## Target density of MnCoNiPt (Pmm2) by varying the biaxial strain in the (100) plane

At which biaxial strain in the (100) plane does the density of MnCoNiPt (Pmm2) reach 12.36 g/cm³, within 0.01 g/cm³? Calculations with PBEsol in VASP 6.6.1 answer this. We can run at -0.5, 0, +0.5 and +1 % and at no other setting.

A first calculation at 0 % yields 12.45 g/cm³. The value so far is too high. Since stretching a crystal usually lowers its density, the next setting is +0.5 %, which gives 12.36 g/cm³. The result is within tolerance, which ends the search after two runs.